I want to find the biaxial strain in the (100) plane at which Al3InP4 (Amm2) has a mean nearest-neighbour distance of 2.421 Å, within 0.002 Å. For this I use WC in SIESTA 5.4.2. I can only run the calculation at -2, -1, 0, +1 and +2 %, so I will restrict the search to these settings.

Starting at 0 %, I find 2.398 Å. I have a value that is too low. Because stretching a crystal usually moves its atoms apart, the next setting to try is +2 %, and it yields 2.420 Å. This is close enough to the target of 2.421 Å, and the search ends after two runs.